### Searching crystals that contain silver for a target formation energy

Calculations with the unnamed code at the r2SCAN+D4 level are applied to 14 crystals that contain silver, one at a time, to find a crystal whose formation energy is -0.3444 eV/atom within 0.0400 eV/atom.

The table below lists the mean nearest-neighbour distance of each candidate, taken from earlier calculations.

| candidate | mean nearest-neighbour distance (Å) |
|---|---|
| Ga2AgAsSe2 (I-4m2) | 2.47 |
| Ag4Bi4Se7S (R3m) | 2.85 |
| Ag2Bi2SeS3 (R-3m) | 2.79 |
| AgBiSbI (R3m) | 2.96 |
| CuAgSi4P6 (Cm) | 2.24 |
| GaAgO2 (P3m1) | 1.93 |
| AgBiAsI (R3m) | 2.89 |
| Zn2AlAgS4 (I-42m) | 2.31 |
| AgBiPI (R3m) | 2.83 |
| Ag2SO4 (Fddd) | 1.74 |
| AlAgS2 (P6_3/mmc) | 2.36 |
| Li4CuAgSb2 (R3m) | 2.74 |
| CuAg3Br4 (P-43m) | 2.53 |
| Zn2AlAgO4 (I-42m) | 1.89 |

Since earlier results for crystals that contain silver show that those with a larger mean nearest-neighbour distance mostly have a higher formation energy, the mean nearest-neighbour distance of each candidate offered a guide to where its formation energy would lie. The search starts with Zn2AlAgO4, for which the calculation gives -1.8482 eV/atom. Since the target is undershot, the next candidate is AgBiSbI, whose mean nearest-neighbour distance is larger at 2.96 Å, and it returns -0.2003 eV/atom. Because the last value is too high, Ag4Bi4Se7S is chosen next for its smaller mean nearest-neighbour distance of 2.85 Å, yielding -0.3340 eV/atom. This value matches the target of -0.3444 eV/atom within the tolerance, so this crystal is the one sought.